**Adjusting the pressure to obtain the required mean nearest-neighbour distance in C (diamond)**

The aim is to find the pressure at which the mean nearest-neighbour distance of C (diamond) reaches 1.5180 Å, to within 0.0006 Å. This is answered with LDA calculations in Quantum ESPRESSO 7.5. The available runs are restricted to 0, 3, 6, 9 and 12 GPa.

Run one is made at 0 GPa and gives 1.5292 Å. The value so far is too high. Since pressure usually brings the atoms closer together, the next setting lies on the side this indicates, and 6 GPa gives 1.5228 Å. The last step went the right way but not far enough, so the next run is at 12 GPa, further on. It gives 1.5166 Å. With the results at 6 GPa and 12 GPa on either side of the target, 9 GPa is chosen as a point in between, giving 1.5197 Å. None of the available settings gives a result within tolerance. The nearest is 12 GPa, at 1.5166 Å. The target, 1.5180 Å, lies between the results for the neighbouring settings 9 GPa and 12 GPa, and a straight line between these reaches it at about 10.6 GPa.